We search 11 crystals of space group P4mm for a formation energy of 0.507 eV/atom, within 0.080 eV/atom. Each candidate is calculated in turn with PBEsol in VASP. For all candidates, the mean atomic mass is known in advance. It is given below.

```
candidate,mean atomic mass (u)
TiCoIr2,122.81
TiVMnCu,54.32
Al2CuIr,77.43
In3Au3Sb2N2,120.69
TiTaNb2,103.66
Fe3CoNiPd,65.26
Ca2ZrTiO6,31.52
Ti2V2SiGe,49.72
MnCr3GaIn,65.91
Mn3Al5CdCu3,50.23
MgSnO3,38.20
```

In earlier results for crystals of space group P4mm, the mean atomic mass and the formation energy mostly rise together. A higher mean atomic mass thus points to a higher formation energy. This guides the choice. For Al2CuIr, the first candidate, the formation energy is -0.413 eV/atom. Since the result is too low, TiTaNb2 comes next. Its mean atomic mass of 103.66 u is higher. The calculation gives 0.033 eV/atom. This is too low. So a crystal with a higher mean atomic mass is next: In3Au3Sb2N2, with a mean atomic mass of 120.69 u. It gives 0.464 eV/atom. This is the crystal that was sought.